Adjusting thickness of a film with (110) faces to reach a chosen ionisation energy in InSb (zinc blende)

Here the thickness of a film with (110) faces is varied until the calculated ionisation energy of InSb (zinc blende) lies within 0.010 eV of 4.957 eV. All runs use LDA in the unnamed code. No runs can be made between the listed settings, which are 4.6, 9.1, 13.7 and 18.2 Å.

The initial run is made at 13.7 Å and returns 4.683 eV. The value lies below the target. Since one run alone does not reveal the direction, a second run is made at 9.1 Å, which gives 4.734 eV. The value approached the target but did not reach it, so the next run is made further along, at 4.6 Å, giving 4.957 eV. Since the result falls inside the tolerance, the search is complete after three runs.

Each run mentioned above appears in the table below, listed in the order of execution.

| thickness (Å) | ionisation energy (eV) |
|---|---|
| 13.7 | 4.683 |
| 9.1 | 4.734 |
| 4.6 | 4.957 |